# The Young's modulus of crystals of space group I-42m that contain oxygen and the search for a target value

Which of 15 crystals of space group I-42m that contain oxygen has a Young's modulus of 249.11 GPa, within 5.00 GPa? The Young's modulus is calculated with PET-OMat-S in UPET, one candidate at a time.

Mean nearest-neighbour distance for each candidate, from earlier calculations:

| candidate | mean nearest-neighbour distance (Å) |
|---|---|
| Zr2HfSiO8 | 1.90 |
| Li3PO4 | 1.72 |
| VAu4O4 | 1.99 |
| Na3BiO4 | 2.16 |
| Be3CoO4 | 1.71 |
| Li2FeSiO4 | 1.79 |
| Mg3BeO4 | 1.81 |
| CaBe3O4 | 1.75 |
| AlCd2AgO4 | 1.97 |
| BeCd3O4 | 1.89 |
| Mn2AlAgO4 | 1.94 |
| Li3NbO4 | 1.93 |
| BeHg3O4 | 1.91 |
| Li3BiO4 | 2.00 |
| Li3VO4 | 1.84 |

The choice is guided by earlier results for crystals of space group I-42m that contain oxygen: a larger mean nearest-neighbour distance mostly means a lower Young's modulus.

For CaBe3O4, tried first, the Young's modulus comes out at 112.65 GPa.

The result is too low. Be3CoO4, with the smaller mean nearest-neighbour distance of 1.71 Å, follows and gives 246.00 GPa.

This is the crystal sought. The search took two runs.